Screening films that contain indium for a target band gap

Which of 13 films that contain indium has a band gap within 0.060 eV of 0.818 eV? Candidates are calculated one by one with PBEsol in the unnamed plane-wave code. The mean nearest-neighbour distance of each candidate is known from earlier calculations and is listed below.

| candidate | crystal structure | film | mean nearest-neighbour distance (Å) |
|---|---|---|---|
| In4CdSb4S(11-20) | R3m | 9.1 Å | 2.7085 |
| Ga2InAs3(100) | Imm2 | 10.2 Å | 2.4698 |
| InSnBi(100) | I4mm | 7.2 Å | 3.0739 |
| InAu3BiSb(001) | P2_1/m | 8.8 Å | 2.7067 |
| InCuSe2(110) | I-42d | 6.1 Å | 2.3986 |
| Ti3In3Ir2(10-10) | P-62m | 19.0 Å | 2.6747 |
| Ga2In3As5(11-20) | R3m | 4.2 Å | 2.4790 |
| InTlBi2(100) | Pmma | 9.7 Å | 3.2237 |
| YSc3InN5(110) | I4mm | 4.6 Å | 2.1637 |
| InBP2(11-20) | R3m | 9.1 Å | 2.0841 |
| In2Ag(100) | I4/mcm | 10.2 Å | 2.8314 |
| Al3InSb3As(11-20) | R3m | 8.7 Å | 2.5722 |
| AlInSbN(11-20) | P3m1 | 3.9 Å | 2.0651 |

The candidates are films that contain indium. For such films that contain indium, earlier results link a larger mean nearest-neighbour distance with a smaller band gap in most cases. The choice relies on this link.

Starting with InSnBi(100), the result is 0.000 eV. The result is too low, so the next candidate has a smaller mean nearest-neighbour distance: Al3InSb3As(11-20), at 2.5722 Å. It gives 0.500 eV. On a linear estimate, the target corresponds to a mean nearest-neighbour distance of about 2.2531 Å. Among the candidates not yet tried, YSc3InN5(110) is closest with 2.1637 Å. Its result is 0.836 eV. The value falls inside the tolerance. This is the crystal the search was for.